## Identification of a crystal of prescribed band gap among crystals of four elements

A band gap of 2.8 eV, to within 0.2 eV, is sought among 13 crystals of four elements. One candidate at a time is calculated with HSE06 in VASP. The geometries used here had been relaxed with PBE. The mean atomic mass of each candidate is already known and is listed below.

| candidate | structure | mean atomic mass (u) |
|---|---|---|
| Sc2GeSnTe5 | Cm | 102 |
| MgZnPb2Te4 | Cm | 127 |
| Cs2KGaF6 | Fm-3m | 49 |
| MgAl2SiO6 | P-6m2 | 20 |
| Y2TaNbO8 | Immm | 48 |
| Cs2InAgI6 | Fm-3m | 125 |
| ScInPN | P3m1 | 51 |
| AlInCu2O4 | P-31m | 42 |
| LiH2ClO | Cmcm | 12 |
| Zr2HfTiS8 | I-42m | 55 |
| Al3GaAs3P | R3m | 51 |
| SrTi2PbO6 | I4mm | 49 |
| Sc2AlInN4 | Cm | 36 |

The choice is guided by earlier results for crystals of four elements, in which the band gap is mostly smaller where the mean atomic mass is higher.

A first calculation is made for Cs2InAgI6, giving 0.2 eV. Too low a value calls for a lower mean atomic mass, and Sc2GeSnTe5, with 102 u, is calculated next, yielding 1.0 eV. Since the result is too low, a lower mean atomic mass is required. The candidate Zr2HfTiS8 (55 u) gives 1.5 eV. As the value lies below the target, Sc2AlInN4 is selected, having a lower mean atomic mass of 36 u. It gives 2.5 eV. A straight line through the last two results puts the target at a mean atomic mass of about 30 u. Of the remaining candidates, MgAl2SiO6 comes nearest (20 u) and gives 2.9 eV. This is the crystal that was sought, and the search ends after five runs.